Our goal is a crystal with a maximum atomic spin moment of 3.00 μB, within 0.07 μB, chosen from 8 crystals of space group I-4m2. The calculations use PBE in GPAW, and we run them for one candidate at a time.

Here are the candidates together with their volumes per atom, taken from earlier calculations.

```
candidate  volume per atom (Å³)
FeCoPd2                   13.61
FeCoNi2                   11.14
MnS                       20.64
RbMnTe2                   35.28
MnPtSb                    20.34
Hf2TiNbO8                 10.49
BaMnIrAs2                 21.55
CoO                       11.40
```

Let us use what is already known about crystals of space group I-4m2. For these crystals, earlier results show that a larger volume per atom mostly comes with a larger maximum atomic spin moment, and this helps us decide which candidate to try.

We start with CoO, whose maximum atomic spin moment comes out as 2.14 μB.

Too low, so next comes MnPtSb with a larger volume per atom of 20.34 Å³, giving 3.86 μB.

The last two results define a straight line, and that line meets the target at a volume per atom of about 15.87 Å³. Of the remaining candidates, FeCoPd2, with 13.61 Å³, is the best match. It gives 2.97 μB.

This falls within the tolerance, so the search is complete after three runs, and this crystal is our answer.